## Which of the crystals of space group R-3 has the volume per atom we are after?

In this exercise, we search 8 crystals of space group R-3 for one with a volume per atom of 17.382 Å³, to within 0.300 Å³. Each candidate is calculated separately with PBEsol+D3(BJ) in SIESTA.

The following table gives the known mean atomic mass for each candidate.

| candidate | mean atomic mass (u) |
|---|---|
| ZnSiO3 | 28.3 |
| ZnSnO3 | 46.4 |
| CdGeO3 | 46.6 |
| GaInS3 | 56.1 |
| ZnGeO3 | 37.2 |
| MgGeO3 | 29.0 |
| Al2O3 | 20.4 |
| ZnCdC2O6 | 29.8 |

Earlier results for crystals of space group R-3 show that those with a higher mean atomic mass mostly have a larger volume per atom. We use this to guide the choice.

First we calculate ZnGeO3 and obtain 9.852 Å³. The value is too low, so we choose GaInS3, which has a higher mean atomic mass of 56.1 u. The calculation gives 19.804 Å³. We need a lower result, which points to a lower mean atomic mass. CdGeO3, with 46.6 u, gives 11.342 Å³. This is where the search stops without a match. Going by the results so far and the rule we used to pick candidates, the crystal we want should have a mean atomic mass between 46.6 u and 56.1 u. None of the untried candidates falls in that window. The closest we got was GaInS3, with 19.804 Å³.